Which biaxial strain in the (001) plane puts the in-plane stress of Ti5Se4 (I4/m) at 1.04 GPa, within 0.30 GPa? Calculations with PBE in the unnamed code settle it. Runs are only available at -1.5, -0.75, +0.75 and +1.5 %.

First run at +1.5 %, result 2.36 GPa.

So far the result is too high. Because more stretching needs more tensile stress, the setting moves to +0.75 %, which gives 1.24 GPa.

This is within the tolerance, and the search is done.